Candidate by candidate, TASK calculations in GPAW test 11 crystals that contain gallium for an effective hole mass within 0.010 mₑ of 0.528 mₑ. A prior relaxation with PBE fixes the crystal structures used here. Earlier work has calculated the minimum direct gap for all candidates. The table lists them.

\begin{tabular}{lr}
\hline
candidate & minimum direct gap (eV) \\
\hline
GaP (wurtzite) & 2.2 \\
Ga4InP5 (Imm2) & 2.5 \\
Ga2InP3 (R3) & 1.8 \\
Ga4As3P (I-42m) & 1.6 \\
AlGa2In2N5 (C222\_1) & 1.5 \\
GaAlN2 (P-4m2) & 3.9 \\
GaAlP2 (P-4m2) & 2.6 \\
GaAlSb2 (P-4m2) & 1.2 \\
Ga4As3P (P3m1) & 1.5 \\
GaAlN2 (P3m1) & 4.0 \\
GaAlAs2 (P-4m2) & 2.0 \\
\hline
\end{tabular}

In earlier results for crystals that contain gallium, candidates whose minimum direct gap is larger mostly have an effective hole mass that is larger. This guides which one the search tries.

We begin with Ga4As3P (P3m1), which gives 0.194 mₑ.

The result falls short. The next candidate, GaAlP2, has a larger minimum direct gap of 2.6 eV and yields 0.313 mₑ.

That is too low, so we pick a crystal with a larger minimum direct gap: GaAlN2 (P-4m2), with 3.9 eV. It gives 0.532 mₑ.

This is the crystal the search is after, found after three runs.